To determine at which share of Sc replaced by Y the lattice parameter a of ScInO3 (R3c) comes to 5.5865 Å (within 0.0100 Å), we performed a series of SevenNet-0 calculations with SevenNet. Runs can be carried out only at 0, 25, 50, 75 and 100 %, with no intermediate settings.

The search starts at 75 % with a result of 5.6435 Å. This is too high, and since a single run does not show which direction to take, a second run was made at 100 %, giving 5.7034 Å. A straight line through the last two runs reaches the target at about 51 %. The nearest available setting is 50 %, which gives 5.5866 Å. The value is within the tolerance, which ends the search.